This section traces a search for the biaxial strain in the (0001) plane at which the minimum direct gap of LuYO3 (P3m1) equals 4.368 eV, within 0.004 eV, based on PBEsol calculations performed in VASP. No settings other than -1, 0, +1 and +2 % were considered in the runs.

The first run, at 0 %, gives 4.407 eV. The value is too high, but with only one point the direction is unclear. A run at −1 % gives 4.445 eV.

A straight line through the last two runs reaches the target at about +1.0 %. The nearest available setting is +1 %, which gives 4.378 eV. The value approached the target but did not reach it. Moving on to +2 %, the result is 4.356 eV. The search ends without a suitable setting. The target, 4.368 eV, falls between the results for +1 % and +2 %, two adjacent settings, and neither lies within the tolerance. The nearer result is that of +1 %, at 4.378 eV. Interpolating linearly between them suggests the target would be reached near +1.5 %.